Target: a minimum direct gap of 1.057 eV (tolerance 0.007 eV) for Sb2Se3 (Pnma), to be reached by adjusting the biaxial strain in the (010) plane. Method r2SCAN+D3(BJ), code unnamed. The available settings are -3, -2, -1 and 0 %, and runs at any other setting are not possible.

The first run, at 0 %, gives 1.151 eV. Because the first run sat at the edge of the range and its value was too high, the search can only move in one direction. −1 % is next and yields 1.105 eV.

The last two results, joined by a straight line, reach the target at about −2.0 %. At −2 %, the nearest available setting, the result is 1.060 eV. That meets the target of 1.057 eV. Search complete.